# Search for the pressure that sets the lattice parameter a of Ge3SO6 (Cmcm)

The aim is to find the pressure at which Ge3SO6 (Cmcm) has a lattice parameter a of 9.772 Å, within 0.001 Å. The lattice parameter a is calculated with rev-vdW-DF2 in VASP 6.6.1. Calculations are available only at 0, 1, 2 and 4 GPa.

We start at 1 GPa, which gives 9.767 Å. So far the value is too low. The next setting, 0 GPa, is chosen on the side indicated by the fact that pressure usually shortens the lattice parameters, and it gives 9.772 Å. The target value 9.772 Å is reached within the tolerance, which ends the search.